This section records a search for the share of N replaced by P at which the lattice parameter c of GaN (wurtzite) equals 5.38 Å to within 0.07 Å. All runs used PBE in the unnamed code. The answer has to come from runs at 0, 25, 50, 75 and 100 %, as I cannot run at any other setting.

A first calculation at 75 % gives 6.13 Å. Too high, but from one run alone I could not tell which way to move. A second run at 25 % gives 5.60 Å. Drawing a straight line through the last two points puts the target at about 4 %. At 0 %, the closest available setting, the result is 5.24 Å. Neither 0 % nor 25 % gives a result within the tolerance, although 5.38 Å lies between the two, and no setting lies between them. I report 0 % as the closest, at 5.24 Å. A straight line through both results meets 5.38 Å at about 10 %.